Suppose we want the mean nearest-neighbour distance of Fe2CoNi (Pmma) to be 2.466 Å, give or take 0.001 Å. What biaxial strain in the (010) plane is needed? Calculations with PBEsol, using VASP 6.6.1, will tell us. You cannot pick any setting you like, though. A run can be carried out at 0, +1, +2 and +3 % only.

Our first calculation is at +2 %. The result is 2.458 Å. We are below the target, and we cannot tell from one result which way to go. A run at +3 % gives 2.451 Å.

Using a linear estimate based on the last two runs, the target should lie at about +0.9 %. We try +1 %, the nearest available setting, which gives 2.463 Å. We moved in the right direction, but not by enough. The next run is further on, at 0 %, and gives 2.466 Å. The result is close enough to the target value of 2.466 Å, so no further runs are needed.

To sum up, the following table gathers the runs described so far, listed in the order in which they were done.

<table>
<tr><th>strain (%)</th><th>mean nearest-neighbour distance (Å)</th></tr>
<tr><td>2</td><td>2.458</td></tr>
<tr><td>3</td><td>2.451</td></tr>
<tr><td>1</td><td>2.463</td></tr>
<tr><td>0</td><td>2.466</td></tr>
</table>